This search looks for the biaxial strain in the (111) plane that gives ZrCu (CsCl type) a volume per atom of 16.583 Å³, within 0.020 Å³. All runs use PBEsol in Quantum ESPRESSO 7.5. The available settings are -1, 0, +1 and +2 %, and no others can be run.

Starting at 0 %, we get 16.728 Å³.

We know that stretching a crystal usually gives it more volume. With the current value too high, that points toward -1 %, which comes out at 16.574 Å³. That lands within the tolerance, so we are done after two runs.